The search covers 12 crystals of three elements for a Debye temperature of 635 K ± 20 K. Each candidate is calculated separately with PBEsol in the unnamed plane-wave code. The candidates, with their known mean atomic mass:

| candidate | mean atomic mass (u) |
|---|---|
| ScZrN2 (Pmmn) | 41.0 |
| Sc5GaN6 (P-6m2) | 31.5 |
| Ca2Cr2O5 (P4/mmm) | 29.3 |
| NiPt3W (Cm) | 165.6 |
| GeSnO4 (P2_1/c) | 42.6 |
| AlGaRu2 (P4/mmm) | 74.7 |
| PtIrW2 (Pmm2) | 188.7 |
| LaSbO3 (R3m) | 61.7 |
| TiAlC2 (R-3m) | 24.7 |
| ScVN2 (R-3m) | 31.0 |
| CuAg2Sn (Pm) | 99.5 |
| Hf2TiC3 (I4/mmm) | 73.5 |

For crystals of three elements, earlier results link a higher mean atomic mass to a lower Debye temperature in most cases. This trend guides which candidate comes next.

Candidate one, AlGaRu2, yields 484 K. The value is too low. ScZrN2, whose mean atomic mass is lower at 41.0 u, gives 800 K. The last two results, joined by a straight line, point to a mean atomic mass of about 58.6 u. Next is LaSbO3 (61.7 u): 206 K. Linear estimate: mean atomic mass near 46.8 u. The nearest remaining candidate, GeSnO4 at 42.6 u, gives 628 K. With this result inside the tolerance, this crystal is the answer. The search ends.